Search over 11 films that contain tungsten for a surface energy of 3.8 J/m², to within 0.1 J/m². Calculations: PBEsol in the unnamed plane-wave code, one crystal at a time.

The candidates and their mean nearest-neighbour distances, known from earlier runs:

\begin{tabular}{lrrr}
\hline
candidate & crystal structure & film & mean nearest-neighbour distance (Å) \\
\hline
TaWMo(100) & Fmm2 & 7.9 Å & 2.603 \\
WSiC2(11-20) & R3m & 9.3 Å & 1.894 \\
NiW(110) & P4/mmm & 7.5 Å & 2.519 \\
Al4CuW(110) & Cmme & 6.7 Å & 2.532 \\
WSi2(001) & I4/mmm & 7.8 Å & 2.545 \\
TaW2Si6(100) & C2/m & 7.9 Å & 2.549 \\
CuWO4(001) & P2/c & 10.0 Å & 1.834 \\
W6Mo(110) & C2/m & 13.0 Å & 2.645 \\
Rh2WO6(001) & P4\_2/mnm & 4.5 Å & 1.916 \\
WMoSi4(110) & Imma & 3.9 Å & 2.404 \\
Ta2WCN2(010) & Amm2 & 17.5 Å & 2.169 \\
\hline
\end{tabular}

For films that contain tungsten, a larger mean nearest-neighbour distance has mostly gone with a higher surface energy in earlier results. This guides the choice here. The first crystal calculated is NiW(110), giving 3.0 J/m². Too low, so next a crystal with a larger mean nearest-neighbour distance: W6Mo(110) (mean nearest-neighbour distance 2.645 Å), which gives 3.8 J/m². Match found: this is the crystal that was looked for. Search closed.